Search over pressure for a wanted minimum direct gap of InAgSi2O6 (I-42m)

The minimum direct gap of InAgSi2O6 (I-42m) is to reach 1.23 eV within 0.01 eV. The pressure needed is found by calculations with PBE in GPAW 26.7.0. Calculations can be run at 0, 4, 8 and 12 GPa and at no other settings.

Run 1 at 0 GPa: 1.11 eV.

Since the first run, at an extreme setting, fell short, the remaining candidates all lie on one side. 4 GPa gives 1.22 eV.

That matches 1.23 eV within tolerance, and the search stops here, after two runs.